# Matching a target band gap across crystals of space group R3m

Among 8 crystals of space group R3m, we look for one with a band gap of 2.103 eV within 0.080 eV. vdW-DF-cx calculations in SIESTA handle one candidate after the other. Before these calculations, we relax all crystal structures with PBE. The mean atomic mass is available in advance for every candidate and appears in the table below.

```
candidate    mean atomic mass (u)
MgGeAsP                     50.71
Y2Al2BN5                    31.26
ZnBe3Te2S2                  51.47
Mg2Zn2Te3Se                 80.14
Sc2Al2BN5                   22.47
MgGeSbP                     62.42
MgGeBiP                     84.22
AlGa4Sb3As2                 82.10
```

Among crystals of space group R3m, a higher mean atomic mass mostly goes with a smaller band gap, according to earlier results. The search uses this to pick candidates.

The first candidate is MgGeAsP, with a band gap of 0.000 eV. Since the value is too low, we move to a lower mean atomic mass and calculate Sc2Al2BN5 (22.47 u), which yields 2.116 eV. This crystal meets the target, and the search ends.